The question is at which biaxial strain in the (0001) plane the density of ScGe2SbTe5 (P3m1) reaches 6.086 g/cm³, within 0.010 g/cm³. Calculations with rev-vdW-DF2 in VASP 6.6.1 answer it. Runs are available only at the following settings: -2, -1, 0, +1 and +2 %.

The first run, at +2 %, gives 5.873 g/cm³. The result up to now is too low. The relevant fact is that stretching a crystal usually lowers its density. This points toward 0 %. At 0 % the value is 6.011 g/cm³. A straight line through the last two runs reaches the target at about -1.1 %. The nearest available setting is -1 %. It gives 6.084 g/cm³. The result matches the target of 6.086 g/cm³ within the tolerance. The search stops after three runs.